We sought, among 10 crystals of space group I-42d, a crystal with a density of 4.68 g/cm³, within 0.09 g/cm³. The density was calculated for one candidate at a time with PBEsol in GPAW 26.7.0.

The following table gives the known mean atomic mass for every candidate.

| candidate | mean atomic mass (u) |
|---|---|
| KInS2 | 54.51 |
| ZrSe2 | 83.06 |
| CdGeP2 | 61.75 |
| Mg2GeO4 | 26.46 |
| GaInSb2 | 107.02 |
| AlCuS2 | 38.66 |
| InCuSe2 | 84.08 |
| ZnGeAs2 | 71.96 |
| GaBAs2 | 57.59 |
| TlCuSe2 | 106.47 |

Previous results for crystals of space group I-42d show a general tendency for the density to be higher when the mean atomic mass is higher, and candidates were chosen with this in mind.

For TlCuSe2, taken first, the result is 7.04 g/cm³. As the result exceeds the target, we turned to KInS2, whose mean atomic mass is lower (54.51 u). The calculated value is 3.22 g/cm³. Joining the last two points by a straight line suggests a mean atomic mass of roughly 74.37 u. We therefore calculated ZnGeAs2 (71.96 u), the closest of those left, obtaining 5.33 g/cm³. The last two results, connected by a straight line, point to a mean atomic mass of around 66.58 u. Of those remaining, CdGeP2 lies nearest at 61.75 u and yields 4.63 g/cm³. The search thus ends with this crystal, whose value agrees with the target of 4.68 g/cm³ within the tolerance.